Which of 15 crystals of three elements has a volume per atom of 12.74 Å³, within 0.80 Å³? To find out, we calculate the volume per atom for one candidate after another with PBEsol in SIESTA.

The mean atomic mass is already known for every candidate and is listed below.

```
candidate         structure  mean atomic mass (u)
GeSn2Pb                Pmm2                   129
Zr4GeBi7                 Pm                   158
HfPtSi         half-Heusler                   134
SnPb4Se5              I-4m2                   134
B4As3N                  R3m                    35
FeCo2Pd                P2/m                    70
ZrMoC2                P-6m2                    53
MgNiSb         half-Heusler                    68
Cd3Te2S              I4/mmm                   104
Al6CoAu               P-6m2                    52
SrTaO3     cubic perovskite                    63
Cu5AuSn2               Amm2                    94
Ag3Au3Sb2              Pmm2                   145
SrSnO3     cubic perovskite                    51
ZrSi3O8                 R3m                    25
```

To pick candidates, we rely on what earlier results for crystals of three elements show: those with a higher mean atomic mass mostly also have a larger volume per atom.

1. Starting with SrSnO3, the volume per atom is 13.63 Å³.
2. Because the result is too high, we choose B4As3N next, whose mean atomic mass of 35 u is lower. Its value is 11.95 Å³.

This is the crystal we were looking for, so the search ends here, after two runs.